To identify a crystal with a shear modulus of 20.50 GPa (tolerance 3.00 GPa) among 12 crystals of space group Pm, SevenNet-l3i5+D3(BJ) calculations were run in SevenNet for one candidate at a time.

Previously calculated values of the volume per atom for the candidates are summarised below.

```
candidate       volume per atom (Å³)
Bi4Te2Se3S                     29.77
Gd3YSc4O12                     12.46
Si3Ge2SnN8                     11.93
SiGePb2O8                      11.27
BiSb3Te2Se4                    28.24
ScTaS6                         18.84
GaIn3Se3S                      27.58
PtSnSe2S2                      21.24
Bi2Sb2Te5Se                    31.71
Ba2SrPbI2Cl2F4                 25.18
Li2C2SN2O                      14.74
ZrHfSiGeO8                     10.73
```

The choice was guided by earlier results for crystals of space group Pm, in which a larger volume per atom mostly went with a lower shear modulus.

For Si3Ge2SnN8, the first crystal calculated, the result was 72.90 GPa.

Since the value exceeded the target, the next candidate had a larger volume per atom. This was Ba2SrPbI2Cl2F4 (25.18 Å³), which gave 13.75 GPa.

A linear estimate from the two most recent results put the target near a volume per atom of 23.67 Å³. The closest remaining candidate was PtSnSe2S2, with 21.24 Å³, which yielded 21.76 GPa.

This crystal met the requirement, and the search ended after three runs.